Finding the pressure that gives TaNbN2 (Pmm2) a target lattice parameter a

Which pressure brings the lattice parameter a of TaNbN2 (Pmm2) to 2.858 Å, within 0.001 Å? Calculations with PBEsol in VASP can answer this. The available settings are limited to 0, 1.5, 3 and 6 GPa, so the answer has to be taken from among these.

At 1.5 GPa, the calculation gives 2.861 Å. Because pressure usually shortens the lattice parameters, and the current value is too high, the appropriate next step is 3 GPa. The run there gives 2.858 Å. This lies within the tolerance, so the search ends here.